### A target minimum direct gap among crystals of space group R3

Among 14 crystals of space group R3, we search for one with a minimum direct gap of 2.1 eV within 0.2 eV. Candidates are computed one by one using SCAN in VASP 6.6.1. For each candidate, the volume per atom from earlier calculations is shown below.

```
candidate   volume per atom (Å³)
Al3InO6                     9.38
NaLiTaNbO6                 11.37
YAl3O6                      9.54
YAlIn2O6                   11.97
LuAl3O6                     9.45
Si13C                      18.22
LiTaNbAgO6                 11.62
KLiTaNbO6                  12.46
LiTaNbHO6                   9.71
ScAlBi2O6                  12.29
MgHfZnSnO6                 11.22
Na2BiSbO6                  13.49
Si13Sn                     20.84
Si13Ge                     20.16
```

Earlier results for crystals of space group R3 indicate that those with a larger volume per atom mostly have a smaller minimum direct gap, which is used to guide the search.

Starting with Si13Sn yields 1.7 eV. Since the value is too low, Si13Ge is tried next, having a smaller volume per atom of 20.16 Å³. It yields 1.7 eV. A smaller volume per atom is needed, and Si13C (18.22 Å³) is calculated next, returning 1.6 eV. For Si13C, the value departs from the target despite the guidance from volume per atom. Other factors evidently matter, and the search goes on. Next is Na2BiSbO6, whose volume per atom of 13.49 Å³ is smaller. Its result is 2.2 eV. Since this agrees with the target of 2.1 eV, the search ends with this crystal.